### Shear strain between [100] and [010] as a control on the mean nearest-neighbour distance of Tl2BiSbS4 (C2/m)

To determine the shear strain between [100] and [010] that gives Tl2BiSbS4 (C2/m) a mean nearest-neighbour distance of 2.8372 Å (within 0.0020 Å), I performed calculations with PET-OMAD-S in UPET 0.3.1. The available data are limited to the settings 0, +1.5, +3 and +4.5 %.

A first calculation at 0 % yields 2.8575 Å. I began at one end of the range of settings, and the result there was too high. All remaining candidates lie on the opposite side, so the second run uses +3 %. It gives 2.8371 Å. This lies within the tolerance of the target, so I end the search here, after two runs.